**Finding the pressure that gives SiS2 (P2_1/c) the lattice parameter c I want**

The aim is to locate the pressure for which the lattice parameter c of SiS2 (P2_1/c) comes to 5.81 Å within 0.01 Å, using rVV10 in VASP 6.6.1. Only 0, 2, 4 and 8 GPa are available as settings for the runs.

A first calculation at 0 GPa comes out at 5.89 Å. Because pressure usually shortens the lattice parameters, a result that is too high points toward 4 GPa. Running that setting gives 5.80 Å. That meets the target within the tolerance, so we can stop here.